## Selecting from crystals that contain calcium by maximum zone-centre phonon frequency without LO shift

The task was to identify, among 16 crystals that contain calcium, a crystal with a maximum zone-centre phonon frequency without LO shift of 693 cm⁻¹ ± 20 cm⁻¹. I calculated candidates one by one using SevenNet-l3i5 in SevenNet.

For each candidate, the mean nearest-neighbour distance from earlier calculations is as follows.

```
candidate   structure  mean nearest-neighbour distance (Å)
CaCuSO           Pmmm                                 2.26
CaRuPbBiO6      F-43m                                 2.19
CaMg2HgSe4        R3m                                 2.83
CaZr2SnSe6     P4/mmm                                 2.84
CaSn2O5          C2/c                                 2.03
Ca3HgO4        P4/mmm                                 2.41
CaScAl4          Pmma                                 2.88
SrCaCu2O4      P4/mmm                                 2.11
SrCaSn2Se6      Fm-3m                                 2.86
CaScPbBiO6      F-43m                                 2.25
BaCa4Si3       P4/mmm                                 2.99
BaCaSn2O6      P4/mmm                                 2.22
CaSc2TiO6          R3                                 2.03
CaTaNO2          P4mm                                 2.05
SrCa2As2        P-3m1                                 3.01
CaZn2Ga2       P4/nmm                                 2.67
```

Among crystals that contain calcium, earlier results indicate that a larger mean nearest-neighbour distance usually comes with a lower maximum zone-centre phonon frequency without LO shift. This tells me which candidate to try.

1. My first calculation was for SrCa2As2. It gave 197 cm⁻¹.
2. The result is below the target. Next came CaRuPbBiO6, with a smaller mean nearest-neighbour distance of 2.19 Å, which gave 705 cm⁻¹.

With this result inside the tolerance, I have found the crystal, after two runs.